Target: a lattice parameter a of 3.642 Å ± 0.030 Å, sought among 15 crystals of space group P3m1 that contain carbon. Each candidate is a separate rev-vdW-DF2 calculation in VASP. Known values of mean atomic mass for all candidates:

```
candidate,mean atomic mass (u)
Si2Sn3C3,56.0
VGeSnC,63.6
PtSi2SnC2,65.7
TiMoC,51.9
Si7PbC4,37.7
V4Ge3Sn2C3,57.9
Si4GeC3,27.6
Nb2Mo2CN3,54.0
NbSi3SnC3,41.5
Nb3Ge2Sn3C4,69.0
Si2SnC3,35.2
SiGePbC,80.0
PtSnPbC,133.3
B2TeC,40.3
HfC,95.3
```

The choice was guided by earlier results for crystals of space group P3m1 that contain carbon: where the mean atomic mass is higher, the lattice parameter a is mostly larger as well.

HfC is calculated first and gives 3.200 Å.

With the result too low, the next choice is PtSnPbC, which has a higher mean atomic mass (133.3 u). The calculation gives 3.654 Å.

This crystal is therefore the one sought, and the search ends here.